Goal for IrTe2 (C2/m): find the share of Te replaced by Se at which its lattice parameter b reaches 3.987 Å, within 0.010 Å. We calculate this with r2SCAN in VASP. The available settings are limited to 0, 16.7, 66.7, 83.3 and 100 %, and the answer must be sought among these.

First run at 100 %: 3.759 Å. First run was at the edge of the available settings, and the value fell short. That leaves only settings on one side to try. Running 83.3 % next: 3.809 Å.

A straight line through the last two runs hits the target at about 24 %. The nearest available setting is 16.7 %, which gives 3.987 Å. That matches 3.987 Å within the tolerance. Search finished.

Here are all the runs from above, in the order they were made:

```
share replaced (%)  b (Å)
100                 3.759
83.3                3.809
16.7                3.987
```